A search among crystals that contain silicon for a chosen minimum direct gap

Using optB88-vdW in VASP 6.6.1, we calculate the minimum direct gap of 11 crystals that contain silicon one by one until a value of 5.7 eV, within 0.2 eV, is found. The geometries entering these calculations come from an earlier relaxation with PBE.

The known values of the mean atomic mass for all candidates are collected in the table below.

```
candidate           mean atomic mass (u)
SiGe (zinc blende)                 50.36
Si3Ge2SnN8 (Pm)                    32.88
SiGe (Pnma)                        50.36
HfSiO4 (I4_1md)                    45.10
Hf3Si3N8 (P-6)                     52.27
SiO2 (P3_221)                      20.03
Si3Ge (P2/m)                       39.22
Zr3Si3N8 (P-6)                     33.57
CdSiO3 (Pmn2_1)                    37.70
Si2GeO6 (C2)                       24.98
ZrHfSi2O8 (I-4m2)                  37.82
```

Among crystals that contain silicon, a higher mean atomic mass mostly goes with a smaller minimum direct gap, as earlier results show. This tells us which candidates to try first. For ZrHfSi2O8, the first candidate, the calculation yields 5.0 eV. Since the value is too low, we choose Si3Ge2SnN8, which has a lower mean atomic mass of 32.88 u. The calculation yields 2.3 eV. Here the rule of thumb fails, since Si3Ge2SnN8 lies further from the target than before. Other factors besides the mean atomic mass play a part, and the search continues. We are below the target, so a crystal with a lower mean atomic mass comes next. For SiO2, with 20.03 u, the value is 5.8 eV. The result agrees with the target within the tolerance, so the search ends with this crystal.